Setting the strain normal to the plane of BiVO4 (P4/nbm) through the biaxial strain in the (001) plane

Calculations with PBEsol in the unnamed plane-wave code are used to find at which biaxial strain in the (001) plane the strain normal to the plane of BiVO4 (P4/nbm) comes to -0.861 %, within 0.200 %. The available settings are -2, -1, +1 and +2 %. No other settings can be run.

The first run, at -2 %, gives 1.993 %. The value so far is too high. Since a crystal that is stretched in a plane usually gets thinner across it, the next setting is +1 %. It gives -0.985 %.

This value is within the tolerance of the target. The search took two runs in total. By interpolation, a value of exactly -0.861 % corresponds to about +0.88 %.